### Selecting from crystals of space group P3m1 by minimum direct gap

The task is to find, among 11 crystals of space group P3m1, the one with a minimum direct gap of 1.251 eV within 0.050 eV. Calculations with PBE+D3 in CP2K 2026.2 treat the candidates one by one. A separate method, PBEsol, supplies the relaxed crystal structures used here. Each candidate comes with a known mean atomic mass, given below.

```json
[
  {"candidate": "MgZnCdO3", "mean atomic mass (u)": 42},
  {"candidate": "MgZn2O3", "mean atomic mass (u)": 34},
  {"candidate": "Ga8As7P", "mean atomic mass (u)": 70},
  {"candidate": "Ga3AlAs4", "mean atomic mass (u)": 67},
  {"candidate": "Ga3AlN4", "mean atomic mass (u)": 37},
  {"candidate": "Zn2SeS", "mean atomic mass (u)": 60},
  {"candidate": "Al2InP3", "mean atomic mass (u)": 44},
  {"candidate": "CaZnCdO3", "mean atomic mass (u)": 44},
  {"candidate": "KLiS2", "mean atomic mass (u)": 28},
  {"candidate": "Al2InN3", "mean atomic mass (u)": 35},
  {"candidate": "Al2SbAs", "mean atomic mass (u)": 63}
]
```

Earlier results for crystals of space group P3m1 show that those with a higher mean atomic mass mostly have a smaller minimum direct gap. This guides the choice of candidates. CaZnCdO3 comes first and gives 0.677 eV. That is too low, so the next candidate has a lower mean atomic mass: KLiS2, with a mean atomic mass of 28 u. It gives 1.381 eV. A linear estimate from the last two results places the target near a mean atomic mass of 31 u. The closest candidate left is MgZn2O3, at 34 u, which yields 1.253 eV. The search ends here, after three runs, with this crystal as the answer.